### Search over the pressure for a target volume per atom of Si6GeC5 (Cm)

Calculations with PBE in GPAW were used to establish the pressure at which Si6GeC5 (Cm) attained a volume per atom of 11.48 Å³, with a tolerance of 0.04 Å³. The grid of settings comprised 0, 4, 8 and 12 GPa only.

The initial setting was 0 GPa, giving 12.00 Å³.

Because pressure lowers the volume per atom, and the result up to that point was too high, 8 GPa was chosen next. It gave 11.48 Å³. This agreed with the target of 11.48 Å³ within the tolerance, and no more runs were needed after two runs.